At which pressure does the lattice parameter c of Ge2Pb5C3 (R3m) equal 57.9552 Å, within 0.0040 Å? PBE calculations in VASP are used to answer this. Runs are available at 0, 1, 2 and 3 GPa and at no intermediate or further settings.

Starting at 3 GPa, the calculated value is 57.7552 Å. Because pressure usually shortens the lattice parameters, a value that is too low indicates which side to search. The next setting was 2 GPa, and the result was 57.9480 Å.

The last step went in the right direction but not far enough, so the next run is at 1 GPa. It gives 57.9680 Å. The results for the neighbouring settings 1 GPa and 2 GPa enclose 57.9552 Å, but both miss it by more than the tolerance. The search therefore finds no suitable setting. The closest value is 57.9480 Å for 2 GPa, and a straight line between the two results gives about 1.6 GPa.

The runs described above are listed in the following table in order of execution.

| pressure (GPa) | c (Å) |
|---|---|
| 3 | 57.7552 |
| 2 | 57.9480 |
| 1 | 57.9680 |